The goal is a minimum direct gap of 2.38 eV, within 0.10 eV, found among 10 crystals of three elements. The minimum direct gap of each candidate is calculated in turn with B1WC in VASP 6.6.1. We have the mean nearest-neighbour distance for all candidates from earlier calculations. They are listed here.

```
candidate         structure  mean nearest-neighbour distance (Å)
HgZnTe2                P3m1                                 2.68
HfZnN2                 P3m1                                 2.02
AlAgO2                 R-3m                                 1.95
ZrZnN2                 P3m1                                 2.03
BaTiO3                  R-3                                 2.04
MgHfN2                 R-3m                                 2.20
AlCuS2               Pmn2_1                                 2.21
TiZnN2                 P3m1                                 1.97
BaSnO3     cubic perovskite                                 2.22
ScCuSe2               I-42d                                 2.45
```

Among crystals of three elements, a larger mean nearest-neighbour distance has mostly gone with a smaller minimum direct gap in earlier results. That guides the choice here.

First up is HgZnTe2, with a minimum direct gap of 0.93 eV. That is below the target. A crystal with a smaller mean nearest-neighbour distance should help, so ScCuSe2 (2.45 Å) is next, giving 2.37 eV. That matches 2.38 eV within the tolerance, so this is our crystal.